For MgTiBi2O6 (R-3), a minimum direct gap of 4.082 eV is wanted, within 0.007 eV. The biaxial strain in the (0001) plane that gives it is found from B3LYP calculations in VASP. The crystal structures were relaxed beforehand with PBEsol. This is a different method. Runs are possible only at -3, -1.5, 0, +1.5 and +3 %.

The search is started at +3 %. The result is 4.223 eV.
Too high a value was returned by the first run. That run had been made at an extreme setting. For this reason the remaining candidates all lie on one side, and 0 % is taken next. The result is 4.134 eV.
The last two runs are joined by a straight line. It meets the target at about -1.8 %. At -1.5 %, the nearest setting, 4.099 eV is found.
The target is approached but not reached. A run further on, at -3 %, gives 4.079 eV.
The result is close enough to 4.082 eV, and the search is complete.

The following table shows all runs described so far. Earlier runs are placed first.

```
strain (%)  minimum direct gap (eV)
3                             4.223
0                             4.134
-1.5                          4.099
-3                            4.079
```